**Tuning the lattice parameter a of YCuO2 (R-3m) by share of Y replaced by In**

The aim is to find the share of Y replaced by In that brings the lattice parameter a of YCuO2 (R-3m) to 3.3084 Å, to within 0.0100 Å. Calculations use r2SCAN in the unnamed plane-wave code. Runs can only be done at 0, 33.3, 66.7 and 100 %.

The first run, at 66.7 %, gives 3.3823 Å. This lies above the target. A second run at 0 % sets the direction and gives 3.5327 Å.

From a straight line through the two latest results, the target should lie near 99 %. The closest setting, 100 %, gives 3.3073 Å. Since this falls within the tolerance, no further run is needed.